# Selection among crystals that contain zirconium by band gap

Among 10 crystals that contain zirconium, one with a band gap of 1.5 eV to within 0.1 eV is sought. Candidates are calculated one after another, using PBEsol in SIESTA 5.4.2. Values of formation energy for the candidates, as obtained in earlier calculations, are collected below.

| candidate | formation energy (eV/atom) |
|---|---|
| ZrNi3 (Cu3Au type) | -0.462 |
| Zr2CN (R-3m) | -1.607 |
| ZrSnO4 (P2/c) | -2.520 |
| ZrHfTiNi3Sn3 (Cm) | -0.638 |
| Zr2N2O (I4/mmm) | -2.382 |
| ZrNb2 (I4/mmm) | 0.038 |
| ZrTiN (Cmmm) | -1.551 |
| NaLaZr2O6 (Pmm2) | -3.397 |
| Zr2TiN3 (P2/m) | -2.154 |
| Zr2SiSnO8 (Amm2) | -2.712 |

Earlier results show that for crystals that contain zirconium the band gap is mostly smaller when the formation energy is higher. The choice of candidates follows this trend.

The search begins with Zr2TiN3, which gives 0.0 eV. Since the value falls short of the target, the search moves to a lower formation energy and takes NaLaZr2O6 (-3.397 eV/atom). Its result is 3.3 eV. From the last two results, a linear estimate locates the target at a formation energy of about -2.719 eV/atom. Zr2SiSnO8, at -2.712 eV/atom, is the closest candidate left and gives 1.6 eV. This lies within the tolerance, which identifies this crystal as the one sought.